Our task is to find a crystal. It should have a Young's modulus of 31.21 GPa, within 1.00 GPa. The candidates are 10 crystals that contain sulfur, and we calculate them one by one with PET-OMat-S+D3(BJ) in UPET. Here is a table of the formation energy for all candidates. The values come from earlier calculations.

```
candidate      structure  formation energy (eV/atom)
As2Se3S11            P-1                       0.151
Ag2BiPS4            C2/m                      −0.163
Sn3Se4S2              R3                      −0.428
TaReS4                Pm                      −0.982
InPS4                I-4                      −0.482
Ga4TeSe2S            R3m                      −0.500
Hf3SeS5               R3                      −1.645
Bi6Te4Se3S2           Cm                      −0.330
HgS          zinc blende                      −0.194
TiSn3Se5S3            Pm                      −0.596
```

Earlier work on crystals that contain sulfur gives us a hint. If the formation energy is higher, the Young's modulus is mostly lower. We follow this hint when choosing. Our first choice is TiSn3Se5S3. For it we obtain 47.78 GPa. The value lies above the target. The next candidate should have a higher formation energy. HgS has −0.194 eV/atom, and it gives 45.99 GPa. The result is above what we want. We turn to As2Se3S11, which has a higher formation energy of 0.151 eV/atom. Its calculation gives 30.61 GPa. That is a match. The crystal meets the target of 31.21 GPa, and the search ends after three runs.